**Finding the strain along [001] under uniaxial stress that gives InPS4 (I-4) the wanted volume per atom**

So, for InPS4 (I-4), we're looking for the strain along [001] under uniaxial stress where the volume per atom comes out at 23.767 Å³, within 0.004 Å³. Each run is a PBEsol calculation in GPAW. Here the choice is fixed in advance: a run is possible at -3, -1.5, 0, +1.5 and +3 % and at no other setting.

The first run, at 0 %, gives 23.756 Å³. With the value too low, and given that stretching a crystal usually gives it more volume, the next setting to try is +3 %. It gives 23.799 Å³.

Now we've bracketed it somewhere between 0 % and +3 %. The next run is at +1.5 %, between the two, and gives 23.776 Å³. No available setting works. The target of 23.767 Å³ lies between the results for 0 % and +1.5 %, two neighbouring settings, yet both miss the tolerance. Of the two, +1.5 % is closest with 23.776 Å³. Drawing a line between them, we would hit the target near +0.8 %.